# Strain normal to the plane of NbSiC2 (P3m1) as a function of biaxial strain in the (0001) plane

This search looks for the biaxial strain in the (0001) plane that gives NbSiC2 (P3m1) a strain normal to the plane of 0.54 %, with a tolerance of 0.10 %. All runs use PBE in VASP. The available settings are limited to -1.6, -0.8, +0.8 and +1.6 %.

Starting at +0.8 % gives a value of -0.51 %. It is known that a crystal that is stretched in a plane usually gets thinner across it. The value so far being too low, -0.8 % was chosen next and gave 0.52 %. This is within the tolerance. The search ends after two runs.